Screening crystals that contain tin by their effective electron mass

Out of 12 crystals that contain tin, we look for a crystal whose effective electron mass comes to 0.548 mₑ, allowing 0.020 mₑ. Its effective electron mass is computed candidate by candidate with LAK in VASP.

Each candidate's minimum direct gap is available from earlier calculations, and the table that follows sets these values side by side.

```
candidate	structure	minimum direct gap (eV)
SnSiO4	I-4	4.17
Cs4SnPb3Br12	Im-3m	1.95
SnO2	rutile	1.94
SnSiO4	P-42_1m	3.08
Cs2SnCl6	Fm-3m	3.32
HfSnO4	R-3m	3.62
SiGeSn2O8	Imm2	2.71
BaSrHfSnO6	F-43m	4.98
Sr2SnPbO6	Fm-3m	0.39
BaHf2SnO6	P4/mmm	3.52
K2GeSnCl6	Pm	3.50
Si2GeSnO8	Immm	3.44
```

Since earlier results for crystals that contain tin show that a larger minimum direct gap mostly goes with a larger effective electron mass, the minimum direct gap of each candidate serves as a guide in choosing which one to try. We start with Sr2SnPbO6, for which the calculation gives 0.135 mₑ. That result is too low, so a crystal with a larger minimum direct gap comes next: Cs4SnPb3Br12, whose minimum direct gap is 1.95 eV. It gives 0.236 mₑ. The result falls short of the target. We therefore choose SiGeSn2O8, with its larger minimum direct gap of 2.71 eV, and the calculation gives 0.271 mₑ. Since the value lies below the target, we turn to a crystal with a larger minimum direct gap, namely Cs2SnCl6 with 3.32 eV, and obtain 0.549 mₑ. This crystal is therefore the one the search was looking for.